The volume per atom of Al2BAs3 (I-4m2) is to be brought to 19.342 Å³, within 0.020 Å³, by varying the biaxial strain in the (110) plane. Each run is a PBEsol calculation in GPAW. The accessible settings are limited to -1.5, -1, -0.5 and 0 %.

A first run at -1 % yields 19.447 Å³. -1.5 % is chosen next, because the value is too high and stretching a crystal usually gives it more volume. It gives 19.342 Å³. At -1.5 % the value is 19.342 Å³, which meets the target of 19.342 Å³. The search took two runs.